# Finding a specified effective electron mass among crystals of four elements

Among 14 crystals of four elements, we seek one whose effective electron mass equals 1.78 mₑ within 0.06 mₑ. The effective electron mass is computed with PBEsol in GPAW, for a single candidate per run.

Previous calculations provide the band gap of all candidates, and we summarise them in the table that follows.

| candidate | structure | band gap (eV) |
|---|---|---|
| LaLuV2O8 | I-4m2 | 2.9 |
| Sr2ZrPbO6 | Fm-3m | 2.8 |
| Sr2ZrHfO6 | Amm2 | 3.6 |
| NaTi2BiO6 | I-42m | 2.2 |
| SrCaZr2O6 | Fm-3m | 3.3 |
| BaPb2As2O8 | P1 | 3.2 |
| GaCu2BSe4 | I-4 | 0.9 |
| Y2Au2S3O | Pm | 1.6 |
| Sr3CaHF7 | Amm2 | 4.8 |
| NaGa2AgSe4 | I-4 | 0.9 |
| Ti2GeSnO8 | R3m | 3.7 |
| AgMo2BiO8 | I-4 | 2.0 |
| Zn5CdSe3S3 | Cm | 1.4 |
| GaIn2BAs4 | I-4 | 0.5 |

Previous results for crystals of four elements suggest a rule we can use here: a larger band gap mostly comes with a larger effective electron mass. We pick candidates accordingly.

For AgMo2BiO8, the first candidate, the effective electron mass is 1.58 mₑ. The value falls short of the target. A candidate with a larger band gap is NaTi2BiO6 (2.2 eV), and its result is 0.91 mₑ. NaTi2BiO6 does not follow the rule of thumb: its result lies further from the target. This shows that the band gap is not all that matters. The search continues. Since we are below the target, we move to a larger band gap. Ti2GeSnO8, at 3.7 eV, gives 1.74 mₑ. Hence this crystal is the one we set out to find, and the search ends.